To find a crystal among 12 crystals that contain scandium whose effective hole mass equals 0.434 mₑ within 0.010 mₑ, we calculated the effective hole mass candidate by candidate using revPBE in SIESTA. Structural relaxation had been carried out separately with PBEsol before the properties were computed. The candidates and their band gap, taken from earlier calculations, are summarised in the following table.

| candidate | structure | band gap (eV) |
|---|---|---|
| LaYSc2O6 | P4/mmm | 2.63 |
| YSc4In3N8 | Pm | 1.21 |
| Sc2AlN3 | Cm | 1.38 |
| Sc2AgAuO4 | P-6m2 | 1.69 |
| Sc2GaIn2N5 | R3m | 1.06 |
| YScGaN3 | P3m1 | 0.80 |
| ScAl4Ga2InO12 | P1 | 3.28 |
| Sc2AlIn2N5 | R3m | 1.04 |
| YSc3InN5 | Cmcm | 0.41 |
| Y2Sc2InN5 | Cm | 1.03 |
| Sc3In2N5 | I4/mmm | 0.51 |
| YSc2AlN4 | I-4m2 | 0.41 |

Earlier results for crystals that contain scandium link a larger band gap to a larger effective hole mass in most cases, and this tendency served as a guide in choosing among them. The initial calculation, for Y2Sc2InN5, gives 0.459 mₑ. As the value lies above the target, the search continued with YScGaN3, which has a smaller band gap of 0.80 eV and gives 0.650 mₑ. Against the rule of thumb, YScGaN3 yields a value further from the target, so the band gap alone cannot account for the trend. We continued with the candidates still left. As the value lies above the target, the search continued with Sc3In2N5, which has a smaller band gap of 0.51 eV and gives 0.549 mₑ. This is above the target, so we turned to a crystal with a smaller band gap, namely YSc3InN5 (0.41 eV), which gives 0.429 mₑ. This candidate is accordingly the crystal in question, which brought the search to an end.